In this section, the pressure was sought at which the lattice parameter c of ScGa3N4 (P-6m2) reached 9.0062 Å to within 0.0090 Å. The runs were made with PET-OMat-S in UPET. Calculations could be performed at 0, 1.5, 3, 4.5 and 6 GPa, and at these settings alone.

A first run was made at 0 GPa. It gave 9.1333 Å. The value obtained so far was too high. Since pressure usually shortens the lattice parameters, the next run used 3 GPa, which gave 9.0407 Å. By a linear estimate through the last two points, the target lay at about 4.1 GPa. At 4.5 GPa, the nearest setting that could be used, the result was 9.0003 Å. The result was therefore close enough to the target of 9.0062 Å, and no further runs were made.